# Target band gap of WMo3Te7Se (P3m1) reached through the biaxial strain in the (0001) plane

For WMo3Te7Se (P3m1), the biaxial strain in the (0001) plane giving a band gap of 1.630 eV (within 0.006 eV) is determined by a series of PBE0@PBE runs in GPAW. All calculations were performed on structures relaxed with r2SCAN+rVV10. Calculations are available for -1.5, -0.75, 0, +0.75 and +1.5 % only.

Starting at 0 %, a value of 1.614 eV is obtained.

This is too low, and the direction of the required change is not known from one run, so a second run is made at -1.5 %. It gives 1.677 eV.

The target is enclosed by the runs at -1.5 % and 0 %. The setting -0.75 %, between them, is therefore tried, giving 1.643 eV.

No available setting gives a value within the tolerance. The target of 1.630 eV lies between the results for -0.75 % and 0 %, which are neighbours. Of these, -0.75 % is closer, at 1.643 eV, and a linear estimate places the target at about -0.41 %.